The task is to find, among 9 crystals that contain oxygen, a crystal with a volume per atom of 12.60 Å³, within 0.50 Å³. The volume per atom is computed for one candidate after another, using PBE in the unnamed plane-wave code. The table below gives the known mean atomic mass of every candidate.

| candidate | structure | mean atomic mass (u) |
|---|---|---|
| ZnTe3O | P6/mmm | 93 |
| MgZn4O | P3m1 | 50 |
| La2O3 | P4/mmm | 65 |
| Au3ClO | Pm-3m | 128 |
| TaSnO | P4/mmm | 105 |
| Pb3O | Im-3m | 159 |
| KBaCeBiO6 | F-43m | 62 |
| SrAl2O2 | P6/mmm | 35 |
| TiO2 | P4_2/mnm | 27 |

We can use a trend found in earlier results for crystals that contain oxygen. In these crystals, the volume per atom is mostly larger where the mean atomic mass is higher. That guides our choice. The search begins with La2O3, which gives 24.42 Å³. That value is too high. A lower mean atomic mass should help, so we try SrAl2O2 (35 u). The result is 16.04 Å³. This is too high. So we choose a crystal with a lower mean atomic mass: TiO2, with 27 u. It gives 10.79 Å³. Consider the range that the search rule and the earlier results allow. The wanted mean atomic mass lies between 27 u and 35 u. We check the untried candidates against this range. None of them falls inside it. The best result remains 10.79 Å³, obtained for TiO2.